We searched for the biaxial strain in the (001) plane that brought the minimum direct gap of GaP (zinc blende) to 1.913 eV, within 0.006 eV, using PBEsol+D3(BJ) calculations performed with GPAW 26.7.0. The grid of settings comprised -3, -2, -1 and 0 % only.

The first run, at 0 %, gave 1.868 eV. A value that was too low came from the first run, which used an extreme setting. The remaining settings all lay on one side, so -1 % was taken next, with a result of 1.912 eV. With this result inside the tolerance, the search ended.